Our question: at what biaxial strain in the (0001) plane does the strain normal to the plane of ScCo4Si (P-6m2) reach 0.957 %, within 0.200 %? We answer it with PET-OMat-S calculations in UPET. Keep in mind that we cannot pick any setting we like. Runs exist for -2.4, -1.2, +1.2 and +2.4 % and nothing else.

Run one, at +2.4 %, gives −1.812 %. We are too low at the moment. Recall that a crystal that is stretched in a plane usually gets thinner across it. This points us to +1.2 %, which gives −0.918 %. Fit a straight line to the last two points. The target falls at roughly −1.3 %. So we run at −1.2 %, the nearest setting. We get 0.894 %. That is within the tolerance, so the search ends.